HfSnSe2S2 (single layer): finding the biaxial strain in its plane that gives a chosen film height

For HfSnSe2S2 (single layer), the film height depends on the biaxial strain in its plane. Runs with LDA in SIESTA are used to find where it equals 3.128 Å, within 0.010 Å. Runs are possible at -1.5, 0, +1.5 and +3 % and at no other setting.

The first run, at -1.5 %, gives 3.152 Å.

The opening run sat at one end of the range of settings. Its value is too high. This leaves only the settings on one side. The search continues with 0 %, which yields 3.101 Å. Between the neighbouring settings -1.5 % and 0 %, the result passes the target of 3.128 Å. Neither setting comes within the tolerance. The closest value belongs to -1.5 % and is 3.152 Å. An estimate by straight-line interpolation gives about -0.8 % for the target.